At which share of In replaced by Ga does the mean nearest-neighbour distance of InS (single layer) come to 2.358 Å, within 0.006 Å? The search answers this with LDA calculations in CP2K. Calculations are available only at 0, 33.3, 50, 83.3 and 100 %.

Run 1 is at 83.3 % and gives 2.327 Å.

This value is too low. One run does not show which way to go. A second run is therefore made at 33.3 %. It gives 2.371 Å.

By a straight line through the last two results, the target lies at about 48 %. Of the available settings, 50 % is nearest. It yields 2.355 Å.

This is within the tolerance. The search ends here.